The aim is to find a crystal among 9 crystals of space group Fm-3m whose mean nearest-neighbour distance is 2.2579 Å, accurate to 0.0100 Å. Candidates are run one at a time with CHGNet 0.3.0 in the chgnet package. For every candidate, the mean atomic mass is known in advance and is listed below.

```
candidate  mean atomic mass (u)
Cr6Cu2CN                     47
Cs2NiAuF6                    64
Li2PtH6                      24
Ba2SnPbO6                    70
Cs2NiF6                      49
K2NaAlF6                     24
Ba2MgWO6                     58
Sr2TiSnO6                    44
NaMoF6                       29
```

The choice is guided by earlier results for crystals of space group Fm-3m, in which candidates with a higher mean atomic mass mostly have a larger mean nearest-neighbour distance.

For Li2PtH6, the first candidate, the calculated mean nearest-neighbour distance is 1.8109 Å.

The result is too low. Choosing a higher mean atomic mass, we take Cs2NiAuF6, whose mean atomic mass is 64 u, and get 2.2822 Å.

From a straight line through the last two results, the mean atomic mass we want is about 62 u. The nearest remaining candidate is Ba2MgWO6 (58 u), giving 2.1735 Å.

Outcome: no match. The mean atomic mass being sought should lie between 58 u and 64 u, judging by the results and the rule behind the search, yet no untried candidate has a mean atomic mass in that interval. The best we managed was 2.2822 Å, for Cs2NiAuF6.